Search for a target Young's modulus among crystals of space group Cm

This section identifies which of 11 crystals of space group Cm has a Young's modulus of 77.14 GPa, within 4.00 GPa. The Young's modulus is calculated for one candidate at a time with SevenNet-0 in SevenNet.

The mean nearest-neighbour distance of every candidate is known from earlier calculations and is given in the following table.

```
candidate      mean nearest-neighbour distance (Å)
LaY5Al2O12                                   2.011
CoNi2IrSi8                                   2.321
Cu2HgSiTe3S                                  2.431
Zr2Sn2Te3SeS4                                2.683
Al2Ga4As3P3                                  2.405
Sc2TiSiO7                                    1.791
Cd7HgSe8                                     2.691
Mg6Te3SeS2                                   2.580
MgIn2Cd2SiO8                                 1.977
CoNiRu                                       2.493
AlGa4P5                                      2.380
```

For crystals of space group Cm, previous results show a lower Young's modulus in most cases where the mean nearest-neighbour distance is larger. This relation directs the search.

The search begins with Mg6Te3SeS2, whose Young's modulus comes out as 38.09 GPa. Since the result is too low, AlGa4P5 is chosen next for its smaller mean nearest-neighbour distance (2.380 Å). Its calculation yields 75.12 GPa. The result matches the target of 77.14 GPa within the tolerance, so this is the crystal that was looked for.